### Choosing a crystal with a set band gap from a group of crystals of space group P2

Among 16 crystals of space group P2, the aim was to find one with a band gap of 4.76 eV, within 0.20 eV. Each candidate was calculated separately with PBE in CP2K.

For each candidate, the mean nearest-neighbour distance was known from earlier calculations. The values were as follows.

```
candidate	mean nearest-neighbour distance (Å)
ZrHfMoSi6	2.592
ZrTiSi2Ge2	2.630
Sc2TaNbO8	1.955
SiGeO4	1.673
GaCuW2O8	1.890
HfSi3O8	1.795
ZrHfTi2O8	1.962
AlCuMo2S8	2.340
ZrTaNbSi6	2.609
ScCuW2O8	1.895
HfSiO4	1.718
HfSi2GeO8	1.837
TiSiO4	1.685
TaSi2Ge2PbC2	2.163
InCuW2O8	1.898
Hf3WSi5Ge3	2.636
```

For crystals of space group P2, earlier results had shown that a larger mean nearest-neighbour distance mostly went with a smaller band gap. The next candidate was chosen with this in mind.

For the first candidate, ZrHfMoSi6, the band gap was 0.00 eV.

Since the result was below the target, I moved to a smaller mean nearest-neighbour distance and took HfSiO4 (1.718 Å). This gave 4.82 eV.

This matched the target of 4.76 eV, and the search was stopped.